The biaxial strain in the (001) plane at which Nb (bcc) reaches a given mean nearest-neighbour distance

To find the biaxial strain in the (001) plane at which Nb (bcc) has a mean nearest-neighbour distance of 2.829 Å (within 0.001 Å), calculations were run with PBEsol using the unnamed code. The settings covered by the runs are -1.5, -0.75, 0, +0.75 and +1.5 %. No other settings can be checked with this data.

A first run is made at 0 %. It gives 2.836 Å. Because stretching a crystal usually moves its atoms apart, a value that is too high tells us which side to search next. The next setting is −1.5 %, with a result of 2.824 Å. The last two runs define a straight line that meets the target at about −0.87 %. The nearest setting available is −0.75 %, where the calculation gives 2.830 Å. This is within the tolerance, and the search ends after three runs.